**Tuning the lattice parameter a of Au (P6_3/mmc) through the share of Au replaced by Ag**

This search targets a lattice parameter a of 2.8772 Å (within 0.0008 Å) for Au (P6_3/mmc) by varying the share of Au replaced by Ag. All runs use PBEsol in SIESTA. The settings available to me were 0, 25, 50, 75 and 100 %, and I have no results in between.

A first calculation at 25 % results in 2.8908 Å. This is too high, and a single run does not show which direction to take, so I run a second calculation at 50 %. It gives 2.8853 Å. The last step went in the right direction but not far enough, so I continue to 100 %. This gives 2.8772 Å. This is close enough to 2.8772 Å to meet the tolerance, and I stopped there.